# The pressure at which TiSiO4 (P-3m1) reaches a given volume per atom

This part of the data set asks at which pressure the volume per atom of TiSiO4 (P-3m1) reaches 19.8 Å³, within 0.1 Å³. The answer comes from calculations with r2SCAN in VASP. The settings covered by the runs are 0, 2, 4, 6 and 8 GPa. No other settings can be checked with this data.

Starting at 0 GPa, the calculation gives 20.2 Å³. So far the value is too high. It is known that pressure lowers the volume per atom. This points to 2 GPa as the next setting, and the run there gives 19.8 Å³. This is within the tolerance, and the search ends after two runs.